### Progress on matching a set volume per atom among crystals that contain carbon

Our aim was to identify, among 10 crystals that contain carbon, a crystal with a volume per atom of 13.3 Å³ to within 0.5 Å³. Each candidate's volume per atom was calculated in turn with r2SCAN+D3(BJ)-ATM in the unnamed plane-wave code. For each candidate we already had the mean atomic mass, as shown in the following table.

| candidate | mean atomic mass (u) |
|---|---|
| H4CSN2 (Pmc2_1) | 10 |
| ZnCd2C3N6 (C2/m) | 34 |
| H2SeC4N (P2_1/c) | 18 |
| CaCO3 (R-3c) | 20 |
| CuH12C4N20Cl2 (P4nc) | 12 |
| K2PdC2 (P-3m1) | 42 |
| C5Br4 (P2_1/c) | 42 |
| H2SeC6S2I2 (P-1) | 36 |
| Ge2Se6C (C222) | 70 |
| TeH3C4 (P2_1/c) | 22 |

The selection was guided by the trend seen earlier for crystals that contain carbon, in which a higher mean atomic mass mostly comes with a larger volume per atom.

The search opened with H4CSN2, which gave 10.7 Å³. This is too low, so we turned next to a crystal with a higher mean atomic mass, namely H2SeC4N, whose mean atomic mass is 18 u. It gave 12.4 Å³. A straight line through the last two results puts the target at a mean atomic mass of about 22 u. Of the remaining candidates, TeH3C4 comes nearest with 22 u, and it gave 13.6 Å³. That matches the target of 13.3 Å³, and the search was complete.